## Choosing pressure to set the effective hole mass of HgSO4 (F-43m)

I search for the pressure that brings the effective hole mass of HgSO4 (F-43m) to 5.87 mₑ ± 0.07 mₑ, calculating with PBE in GPAW. The settings I can compute are limited to 2, 4, 6 and 8 GPa.

The first run, at 6 GPa, gives 4.78 mₑ.

The value falls short of the target. With only one run I cannot tell which way to go, so I try 2 GPa, which gives 5.90 mₑ.

This result lies within the tolerance of the target, and I stop after two runs.

Between the runs, an interpolation puts the exact value of 5.87 mₑ at about 2.11 GPa.